On the share of As replaced by N required for a prescribed longitudinal speed of sound of InAs (zinc blende)

We determine the share of As replaced by N at which the longitudinal speed of sound of InAs (zinc blende) reaches 4.81 km/s to within 0.07 km/s, using PBEsol calculations performed with VASP. Calculations could be carried out only at 0, 25, 50, 75 and 100 %.

The first run, at 50 %, gives 4.34 km/s.

This value is too low, and since a single run does not indicate the direction of change, a second run is made at 0 %. It gives 4.04 km/s.

Since the previous step led away from the target, the next calculation is placed on the other side, at 100 %, yielding 5.46 km/s.

As the target falls between the values at 50 % and 100 %, the next calculation is performed at 75 %, returning 4.82 km/s.

The result agrees with the target of 4.81 km/s within the tolerance, which concludes the search.